### Finding the biaxial strain in the (100) plane that gives La4LuYO9 (Cm) the wanted volume per atom

Task: find the biaxial strain in the (100) plane at which the volume per atom of La4LuYO9 (Cm) reaches 14.96 Å³, within 0.01 Å³. We answer this with PBEsol calculations in VASP 6.6.1. You can run the calculation at -0.5, 0, +0.5 and +1 %, but at no other setting.

The search starts at +1 %, with a result of 15.09 Å³. With 0 % we get 14.96 Å³. We chose this setting because the last value was too high and stretching a crystal usually gives it more volume. This is close enough to 14.96 Å³. We stop after two runs.